For TaNb3O8 (C222), we search for the biaxial strain in the (100) plane that gives a density of 6.588 g/cm³ within 0.020 g/cm³. The calculations use PET-OMat-S in UPET. Calculations are possible at -2, -1, 0, +1 and +2 % and at no intermediate or further settings.

A first calculation at 0 % gives 6.512 g/cm³. The current result is too low. It is known that stretching a crystal usually lowers its density. The search accordingly steps to -1 %, where the value becomes 6.593 g/cm³. This is close enough to the target of 6.588 g/cm³, which ends the search after two runs.